### Searching crystals that contain arsenic for the desired band gap

Among 10 crystals that contain arsenic, the one with a band gap of 0.80 eV, within 0.06 eV, was sought by calculating one candidate after another with revPBE in FLEUR MaX-R8.1. The crystal structures used here had been relaxed beforehand with PBEsol.

The mean atomic mass, already known for each candidate, is listed in the following table.

| candidate | structure | mean atomic mass (u) |
|---|---|---|
| AlB2As3 | I-4m2 | 45.6 |
| AlIn2As2N | P3m1 | 70.1 |
| Al2AsP | R3m | 40.0 |
| AlIn2SbAs2 | P3m1 | 88.0 |
| Ru6GeAs | R-3m | 94.2 |
| Ca2AsCl | P3m1 | 47.6 |
| Na3As | Fm-3m | 36.0 |
| Al2BAs3 | I-4m2 | 48.3 |
| Ir6GeAs | R-3m | 162.6 |
| Ga2In2SbAsP2 | P3m1 | 78.5 |

Among crystals that contain arsenic, a higher mean atomic mass has mostly gone along with a smaller band gap in earlier results, which served as a guide in this search.

1. For Al2AsP, the first candidate, the calculated band gap is 1.43 eV.
2. The value is too high, which points to a crystal with a higher mean atomic mass, and AlIn2As2N, whose mean atomic mass is 70.1 u, yields 0.00 eV.
3. A straight line through the last two results puts the target at a mean atomic mass of about 53.3 u. Of the candidates left, Al2BAs3 comes nearest, at 48.3 u, and it gives 0.84 eV.

That matches 0.80 eV within the tolerance, so this crystal is the one being looked for.